Goal: among 12 crystals that contain zinc, find one with a maximum zone-centre phonon frequency without LO shift of 268 cm⁻¹ within 20 cm⁻¹. Each candidate is calculated in turn with SevenNet-l3i5 using SevenNet.

The bulk modulus of each candidate is known from earlier calculations, as listed below.

\begin{tabular}{lrr}
\hline
candidate & structure & bulk modulus (GPa) \\
\hline
ZnCu3O4 & Pm-3m & 168.14 \\
Zn5Hg2TeS6 & R3m & 57.75 \\
Zn2SeS & P-4m2 & 64.89 \\
Zn2AlInO5 & P6\_3/mmc & 154.51 \\
ZnCr4GeC2 & P-6m2 & 150.08 \\
ZnCuSn2O4 & P4mm & 76.96 \\
ZnSnO3 & Cm & 92.12 \\
Ca2ZnCdO4 & P4/mmm & 123.25 \\
Zn3CuO4 & Cm & 120.80 \\
MgZnIn4O8 & F-43m & 136.96 \\
Zn3Sn2PbP6 & P-4m2 & 59.36 \\
Zn4Te3Se & P3m1 & 46.34 \\
\hline
\end{tabular}

For crystals that contain zinc, a higher bulk modulus has mostly gone with a higher maximum zone-centre phonon frequency without LO shift in earlier results. The choice is guided by that.

For Zn2AlInO5, the first candidate, the maximum zone-centre phonon frequency without LO shift is 647 cm⁻¹. With the value too high, Zn4Te3Se is tried next for its lower bulk modulus of 46.34 GPa. Result: 194 cm⁻¹. From the last two results, a straight line points to a bulk modulus near 64.01 GPa. Running Zn2SeS, at 64.89 GPa, gives 267 cm⁻¹. This crystal is the one sought, matching 268 cm⁻¹. The search ends after three runs.